### Target lattice parameter a for ZnSe (zinc blende) and the pressure that yields it

The lattice parameter a of ZnSe (zinc blende) depends on the pressure. Which pressure gives 5.6627 Å, within 0.0020 Å? PBE+D3(BJ) calculations in CP2K 2026.2 are used to find out. Runs are available only at 0, 0.5, 1 and 1.5 GPa.

The search starts at 0 GPa. The result is 5.6782 Å.

So far the value is too high. The search moves to 0.5 GPa because pressure usually shortens the lattice parameters. Result: 5.6637 Å.

This is within the tolerance. The search ends.